For ZrRuAs (P-62m), the strain along [1-100] under uniaxial stress is sought that gives a transverse strain of 0.37 % to within 0.06 %. Each setting is evaluated with PBEsol in the unnamed plane-wave code. Because the runs were restricted to -2, -1, +1 and +2 %, intermediate settings are not considered here.

Starting at +2 %, the calculation returns -0.60 %.

It is known that a crystal that is stretched in one direction usually shrinks across it. With the current value too low, the search therefore continues at -1 %, where the result is 0.33 %. In total two runs were needed, as this result falls within the tolerance.